## Which of the crystals of space group Cm that contain nitrogen has the wanted minimum direct gap

Among 14 crystals of space group Cm that contain nitrogen, I look for one with a minimum direct gap of 1.9 eV, within 0.1 eV, calculating one candidate at a time with r2SCAN+rVV10 in VASP 6.6.1. The structures come from an earlier relaxation with PBEsol, not with the method used here.

I start from the known mean atomic mass of the candidates, listed here.

| candidate | mean atomic mass (u) |
|---|---|
| Y2Sc2AlN5 | 36.47 |
| ScAlInN3 | 38.13 |
| YSc3B2N6 | 27.45 |
| Ga3InN4 | 47.50 |
| Al6As2PN3 | 32.06 |
| ScAl2GaN4 | 28.08 |
| YAl2GaN4 | 33.58 |
| AlIn3N4 | 53.43 |
| YAlGaN3 | 37.94 |
| AlGaInN3 | 42.26 |
| AlGaB2N4 | 21.79 |
| ScAl3N4 | 22.74 |
| YGaInN3 | 52.58 |
| Sc2AlGaN4 | 30.33 |

For crystals of space group Cm that contain nitrogen, earlier results show the minimum direct gap mostly falling as the mean atomic mass rises. I use this to pick the next candidate. The first candidate is Y2Sc2AlN5, with a minimum direct gap of 1.3 eV. Too low, so I move to a lower mean atomic mass. Al6As2PN3 has 32.06 u and comes out at 0.6 eV. Al6As2PN3 breaks the rule of thumb and lands further from the target. The mean atomic mass is only part of it. Since the result lies below the target, I pick AlGaB2N4, whose mean atomic mass is lower at 21.79 u. It gives 4.4 eV. The linear estimate from the last two results points to a mean atomic mass of about 28.55 u. ScAl2GaN4 is nearest among those left, with 28.08 u, and comes out at 3.8 eV. Since the result lies above the target, I pick Sc2AlGaN4, whose mean atomic mass is higher at 30.33 u. It gives 1.9 eV. This meets the target 1.9 eV within the tolerance, and the search ends with this crystal.